Which of 12 crystals that contain antimony has an effective electron mass of 0.27 mₑ, within 0.02 mₑ, is determined by calculating the effective electron mass for one candidate at a time with PBEsol in GPAW. Values of band gap from earlier calculations are available for all candidates. They are given below.

| candidate | band gap (eV) |
|---|---|
| B2SbP (P-4m2) | 0.507 |
| ScCdSbS4 (I-4) | 0.905 |
| AlCdSbS4 (I-4) | 0.830 |
| SrTaSbO6 (F-43m) | 2.924 |
| LaAlGaSb3 (P3m1) | 0.310 |
| Cs2NbSbO6 (Fm-3m) | 1.384 |
| Al4SbAs3 (Pmm2) | 0.768 |
| Li9Sb2As (Cmcm) | 0.456 |
| NbPb2SbO6 (Pmm2) | 0.601 |
| TaPbSbO6 (F-43m) | 2.793 |
| KNa4LiSb2 (R-3m) | 0.317 |
| Sn2Sb2O7 (P2_1/c) | 1.532 |

Earlier results for crystals that contain antimony show that those with a larger band gap mostly have a larger effective electron mass. For crystals that contain antimony, this is used to guide the choice.

Calculation of the first candidate, LaAlGaSb3, yields 0.05 mₑ.

With the result too low, AlCdSbS4 is calculated next, as its band gap of 0.830 eV is larger. The value obtained is 0.48 mₑ.

A straight line through the last two results puts the target at a band gap of about 0.576 eV. Of the remaining candidates, NbPb2SbO6 comes nearest (0.601 eV) and gives 0.50 mₑ.

For NbPb2SbO6, the result departs from the target, against the expected tendency. This shows that more than the band gap is involved. The search proceeds. As the last value lies above the target, KNa4LiSb2, with a smaller band gap of 0.317 eV, follows. It yields 0.08 mₑ.

A straight-line estimate through the last two results gives a band gap of about 0.445 eV. The nearest remaining candidate, Li9Sb2As at 0.456 eV, yields 0.27 mₑ.

The crystal sought is thereby found, and no further candidates are examined.